# Finding the number of layers that gives ScAlO3 (P3m1) a wanted mean nearest-neighbour distance

Calculations with MACE-MPA-0+D3(BJ) in MACE are used to determine the number of layers at which the mean nearest-neighbour distance of ScAlO3 (P3m1) comes to 1.863 Å, within a tolerance of 0.001 Å. For this question we are restricted to runs at 1, 2, 3 and 4 layers.

A first calculation at 4 layers returns 1.877 Å. An extreme setting was used for the first run, and the value it produced is too high. This leaves settings on one side only, and the natural next step is 2 layers. That run gives 1.869 Å. The last step went the right way but not far enough, so the next run is at 1 layer, further on. It gives 1.862 Å. Since this is within the tolerance, no further runs are needed, and the search ends after three runs.

All of the calculations mentioned above appear in the table below, listed in the order in which they were run.

```
layers  mean nearest-neighbour distance (Å)
4                                     1.877
2                                     1.869
1                                     1.862
```